The task is to find the thickness of a film with (10-10) faces at which the electron affinity of CdSe (wurtzite) reaches 4.415 eV, within 0.040 eV. We answer it with rVV10 calculations in VASP 6.6.1. All structures had been relaxed with LDA before the properties were calculated with a different method. Here the available settings are 3.7, 7.4, 11.1 and 14.8 Å, and results exist for no others.

Starting at 3.7 Å, the result is 3.924 eV.

We started at one end of the available settings, and the value there is too low. Only the settings on the opposite side can help, so the next run uses 7.4 Å and yields 4.426 eV.

This is within the tolerance, so the search ends here after two runs.